Target: a lattice parameter a of 3.9606 Å (within 0.0020 Å) for AlAs (wurtzite). The share of Al replaced by Zn is varied and each setting is calculated with PET-OMAD-S+D3(BJ) in UPET. Calculations are available only at 0, 5.56, 12.5 and 25 %.

The first run, at 25 %, gives 3.9232 Å.
Because the first run, at the end of the range, gave too low a value, all remaining candidates lie on one side. The next is 12.5 %, with a result of 3.9595 Å.
This satisfies the tolerance. No more settings are tried.